Using HSE06 in VASP 6.6.1, we calculate the band gap of one candidate at a time, looking among 11 crystals of 5 elements for one that gives 1.78 eV within 0.10 eV. The geometry of each crystal comes from an earlier relaxation with PBEsol, a separate method. Before starting, it helps to list what we already know: the mean atomic mass of every candidate.

```
candidate             mean atomic mass (u)
Al2GaInSb2As2 (Fmm2)                  79.0
LuY3Si6N8O6 (Cm)                      34.1
CdCu4HgSi2Se8 (Pm)                    78.4
ZrHfSiSnO8 (Pmmm)                     45.4
Na2Li2ScNbN4 (Pm)                     25.4
GaAg2BTe3Se (P1)                      94.8
AlInB4As2P4 (P-4m2)                   38.2
Al3Ga4InSb4As4 (Pm)                   78.8
MnCdCu4Si2Se8 (Pm)                    69.3
BaMgWMoO8 (I-4)                       47.5
Cs2GeSnBrCl5 (Pmmm)                   71.4
```

When we look at earlier results for crystals of 5 elements, a higher mean atomic mass tends to go with a smaller band gap. That gives us a sensible way to choose.

First up is BaMgWMoO8, for which we obtain 4.65 eV. Too high. The next candidate should have a higher mean atomic mass, so we take GaAg2BTe3Se, at 94.8 u, and get 1.64 eV. To bring the value up toward the target, we try Al2GaInSb2As2, with a lower mean atomic mass of 79.0 u. The result is 0.97 eV. For Al2GaInSb2As2 the value went the wrong way, which the rule of thumb did not predict. This shows the mean atomic mass is only part of the story, and the search continues. To bring the value up toward the target, we try MnCdCu4Si2Se8, with a lower mean atomic mass of 69.3 u. The result is 1.75 eV. This lies within the tolerance, so the search ends with this crystal.